Using PET-MAD-S 1.6 in UPET, we look for the share of Cs replaced by Rb at which the mean nearest-neighbour distance of CsAu (CsCl type) equals 3.6510 Å to within 0.0080 Å. Only the settings 0, 25, 50, 75 and 100 % can be computed, and the search is restricted to these values.

Our starting point is 75 %, which gives 3.5706 Å. This is too low, and one run does not tell us which way to go, so a second run is made at 50 %. It gives 3.6147 Å.

The last two points, joined by a straight line, suggest about 29 %. We take the nearest available setting, 25 %, which gives 3.6515 Å. This is within the tolerance, so the search ends here.